Among 10 crystals that contain indium, I searched for one with a Young's modulus of 116 GPa, to within 10 GPa, calculating candidates one by one with PET-MAD-S 1.6+D3(BJ) in UPET. I list the mean nearest-neighbour distance of each candidate here, as known from earlier calculations.

```
candidate    structure  mean nearest-neighbour distance (Å)
Ga3InSb4          P3m1                               2.6625
YScInN3           I4mm                               2.2486
In4AsP3     I2_12_12_1                               2.5553
AlGaIn4As6          Cm                               2.5048
Al3GaIn2N6        P31m                               1.9319
In4Se3S         Pmn2_1                               2.5984
Al2Ga3InP6          R3                               2.3666
YScInN3           Imm2                               2.2888
In4SeS3           P3m1                               2.5522
InGeTe3            R-3                               2.6277
```

I rely on a trend seen in earlier results for crystals that contain indium: those with a larger mean nearest-neighbour distance mostly have a lower Young's modulus.

Starting with AlGaIn4As6, I obtain a Young's modulus of 77 GPa.

The value falls short, so the next candidate is Al2Ga3InP6, with the smaller mean nearest-neighbour distance of 2.3666 Å. I get 115 GPa.

That matches the target of 116 GPa, so the search ends here after two runs.